The density of HfTi3 (Imm2) as a function of strain along [100] under uniaxial stress

We look for the strain along [100] under uniaxial stress at which the density of HfTi3 (Imm2) reaches 7.45 g/cm³, within 0.01 g/cm³, using PBEsol in the unnamed plane-wave code. Any run has to use one of -2.4, -1.2, 0, +1.2 and +2.4 %.

First, at 0 %: 7.42 g/cm³. It is known that stretching a crystal usually lowers its density. As the current value is too low, the search moves to -1.2 % and obtains 7.46 g/cm³. Since this falls within the tolerance, no further run is needed. By interpolation, the setting for exactly 7.45 g/cm³ is about -0.90 %.